### Search among crystals that contain vanadium for a specified Young's modulus

Which of 15 crystals that contain vanadium has a Young's modulus of 168.91 GPa, within 10.00 GPa, was determined by calculating the Young's modulus of the candidates one by one with MACE-MPA-0 in MACE.

Values of the formation energy are available from earlier calculations for all candidates and are collected in the following table.

```
candidate        formation energy (eV/atom)
V6NiSi (P-4m2)                        −0.31
VFeSi2 (P2_1)                         −0.43
ZrVCu6 (Pmm2)                          0.00
Ta2VWC2 (P3m1)                        −0.46
TaV4CN4 (P3m1)                        −0.79
VMnC2 (P-6m2)                         −0.06
Ti4V4CN7 (Amm2)                       −1.34
HfV2NiSi4 (Pm)                        −0.45
TiTa3VC5 (I4mm)                       −0.68
VMnB2 (Amm2)                          −0.66
HfVCN (R3m)                           −1.05
VW2Si3Ge3 (Cm)                        −0.20
Zr2VN3 (I4/mmm)                       −1.45
ZrVSiC (P4/mmm)                       −0.16
V2GeSnC2 (P3m1)                        0.33
```

The choice of the next candidate was based on earlier results for crystals that contain vanadium, according to which a higher formation energy is mostly accompanied by a lower Young's modulus.

The calculation for VW2Si3Ge3, chosen as the first candidate, yielded 331.85 GPa. As the value was too high, V2GeSnC2 was taken next because of its higher formation energy of 0.33 eV/atom. A value of 74.15 GPa was obtained. A straight line through the last two results put the target at a formation energy of about 0.14 eV/atom. Of the candidates left, ZrVCu6 came nearest, at 0.00 eV/atom, and gave 120.81 GPa. The value being below the target, the next candidate was ZrVSiC, which has a lower formation energy (−0.16 eV/atom). It gave 164.53 GPa. Agreement within the tolerance was thereby obtained, and the search among the crystals was ended after four runs.